At which biaxial strain in its plane does the ionisation energy of SnS2 (single layer) come to 6.817 eV, within 0.010 eV? Calculations with PBEsol, run in VASP, are used to answer this. The available settings are limited to 0, +0.75, +1.5 and +3 %.

A first run at 0 % gives 6.734 eV. An extreme setting was used first and produced a result below the target. Only one side of the range is left to search. +0.75 % gave 6.793 eV. The step went the right way and fell short, so +1.5 % is tried next. It gives 6.848 eV. No setting meets the target. The results for the neighbouring settings +0.75 % and +1.5 % bracket 6.817 eV, yet both fall outside the tolerance. +0.75 % comes closest, at 6.793 eV. A straight line between the two results reaches the target near +1.08 %.